This section follows a search for the biaxial strain in the (001) plane at which the volume per atom of Sr2TiO4 (I4/mmm) equals 13.55 Å³ within 0.01 Å³, using vdW-DF-cx in SIESTA. The calculations can only be run at the following settings: 0, +0.5, +1 and +1.5 %.

We start at +0.5 % and obtain 13.65 Å³. As stretching a crystal usually gives it more volume, and the present value is too high, the search moves towards 0 %. With this setting we obtain 13.56 Å³. With this value inside the tolerance, the search is complete after two runs.